To find which of 13 crystals that contain hydrogen has a density of 3.206 g/cm³ within 0.100 g/cm³, calculations with SevenNet-0 in SevenNet were carried out candidate by candidate.

Each candidate's mean atomic mass, known beforehand, is shown below.

```
candidate	mean atomic mass (u)
NaZnHBr2 (Pmmm)	50
GaH2F (P4/mmm)	23
InHF2 (P4/mmm)	38
TiHI (P6_3/mmc)	59
Al3GaH12 (R-3m)	10
CaH2Se3CCl (C2/m)	41
NaZnHI2 (Pmmm)	69
MgFePbH6 (F-43m)	33
Mg2OsH6 (Fm-3m)	27
Ca2H3NO6 (P-62m)	16
K2ZnH4 (I4/mmm)	21
Ca2PH3O6 (P-62m)	18
CaH2 (Pnma)	14
```

Among crystals that contain hydrogen, a higher mean atomic mass has been found in earlier results to go mostly with a higher density, and the choice of candidates was guided accordingly.

For Ca2PH3O6, the first candidate, the calculation gave 2.681 g/cm³.

Too low a result led to the choice of a crystal with a higher mean atomic mass, namely Mg2OsH6 (27 u), which yielded 5.451 g/cm³.

Drawing a straight line through the last two results gives a mean atomic mass of about 20 u. Calculation of K2ZnH4, the nearest remaining candidate at 21 u, yielded 2.405 g/cm³.

According to a linear estimate, a mean atomic mass of about 23 u is required. The nearest candidate left is GaH2F, at 23 u, which gave 3.291 g/cm³.

This crystal is thus the one that was looked for, and no further candidates were calculated.